Which of 10 films that contain aluminium has a work function of 4.230 eV, within 0.040 eV? We calculate the work function one candidate at a time with PBEsol in GPAW. Previously calculated mean nearest-neighbour distances of the candidates are given below.

```json
[
  {"candidate": "Al4CuAu(100)", "crystal structure": "I422", "film": "6.1 Å", "mean nearest-neighbour distance (Å)": 2.5013},
  {"candidate": "TaAl(110)", "crystal structure": "P4/mmm", "film": "11.9 Å", "mean nearest-neighbour distance (Å)": 2.7831},
  {"candidate": "Al3Cu(111)", "crystal structure": "Cu3Au type", "film": "4.5 Å", "mean nearest-neighbour distance (Å)": 2.7143},
  {"candidate": "Mn2Al3B10(11-20)", "crystal structure": "–", "film": "8 Å, Mn at the surface", "mean nearest-neighbour distance (Å)": 1.8942},
  {"candidate": "Al4Co3Ru(110)", "crystal structure": "P4/mmm", "film": "4.1 Å", "mean nearest-neighbour distance (Å)": 2.4484},
  {"candidate": "TiAl3(111)", "crystal structure": "Cu3Au type", "film": "9.1 Å", "mean nearest-neighbour distance (Å)": 2.7182},
  {"candidate": "YAl2Ge2(11-20)", "crystal structure": "P-3m1", "film": "4.2 Å", "mean nearest-neighbour distance (Å)": 2.5978},
  {"candidate": "SrAlGa(11-20)", "crystal structure": "P-6m2", "film": "4.4 Å", "mean nearest-neighbour distance (Å)": 2.7155},
  {"candidate": "AlCuRu2(100)", "crystal structure": "Pmn2_1", "film": "6.5 Å", "mean nearest-neighbour distance (Å)": 2.5455},
  {"candidate": "NbAl6W(010)", "crystal structure": "C2/m", "film": "5.8 Å", "mean nearest-neighbour distance (Å)": 2.6457}
]
```

Earlier results for films that contain aluminium show that a larger mean nearest-neighbour distance mostly goes with a smaller work function, which guides the choice.

The first candidate, Al3Cu(111), gives 4.335 eV. Too high. A larger mean nearest-neighbour distance is needed, so TaAl(110) (mean nearest-neighbour distance 2.7831 Å) is calculated, giving 4.228 eV. This crystal is the one sought, and the search ends.